At which biaxial strain in its plane does the minimum direct gap of PbI2 (single layer) come to 2.87 eV, within 0.01 eV? I used PBE calculations in GPAW to find out. The answer has to come from runs at -1, 0, +1 and +2 %, as I cannot run at any other setting.

A first calculation at 0 % gives 2.84 eV. The value is too low. With a single run the direction is not yet clear, so I tried +2 % next, which gives 2.79 eV. A straight line through the two latest runs points to about -1.2 %. The nearest available setting is -1 %, where I obtained 2.87 eV. The result meets the target of 2.87 eV within the tolerance, so the search ends after three runs.

The following table repeats each run described above, in the sequence in which it was made.

```
strain (%)	minimum direct gap (eV)
0	2.84
2	2.79
-1	2.87
```